Among 12 crystals that contain arsenic, we look for a bulk modulus of 163 GPa, within 2 GPa, and run PBEsol+D3 in SIESTA on one candidate at a time. Earlier calculations give the formation energy of each candidate, as the table lists.

```
candidate    structure  formation energy (eV/atom)
Sr2Au2AsP        P-6m2                     -0.9598
LiAsI4            C2/m                     -1.0095
Al2SbAs           P3m1                     -0.2354
Al3AsP2           Imm2                     -0.5250
LiAsBr4           C2/m                     -1.1728
GaIn3Bi2As2      P-4m2                     -0.0526
In3AsP2           Imm2                     -0.2023
CuAsN2           I-42d                      0.2809
Ca2AsBr           R-3m                     -1.8302
AlTlAsP            R3m                     -0.1151
AsPTe3            P2/m                      0.0579
In3AsP2         C222_1                     -0.2026
```

Earlier results for crystals that contain arsenic show that those with a higher formation energy mostly have a higher bulk modulus. This guides the choice of candidates.

1. LiAsI4 comes first and gives 22 GPa.
2. Since the value lies below the target, we choose a higher formation energy and calculate CuAsN2 (0.2809 eV/atom), which gives 162 GPa.

The search therefore ends with this crystal after two runs.